Which strain along [1-100] under uniaxial stress gives Al3Ga3PN5 (P3m1) a volume per atom of 12.10 Å³, to within 0.01 Å³? Calculations with PET-MAD-S 1.6 in UPET are used to find out. Consider only -1, -0.5, 0, +0.5 and +1 %, since runs at any other setting are not possible here.

We begin at -0.5 % and obtain 12.07 Å³. The value so far is too low. Since stretching a crystal usually gives it more volume, the next setting is 0 %. It gives 12.10 Å³. The tolerance is satisfied, and the search is complete.